A search over biaxial strain in the (001) plane for a target volume per atom in SnTe (rock salt)

Aim of this experiment: find the biaxial strain in the (001) plane that brings the volume per atom of SnTe (rock salt) to 31.70 Å³ (tolerance 0.09 Å³). Method: PBEsol, as implemented in VASP. The runs can only be carried out at the following settings: -1, 0, +1 and +2 %.

The first run, at 0 %, gives 31.11 Å³. Known from physics: stretching a crystal usually gives it more volume. With the current value too low, the search moves to +2 % and obtains 32.32 Å³.

A straight line through the two latest points gives about +1.0 %. We run the nearest available setting, +1 %, and get 31.71 Å³. With 31.71 Å³ at +1 %, the target of 31.70 Å³ is reached. In total, three runs were needed.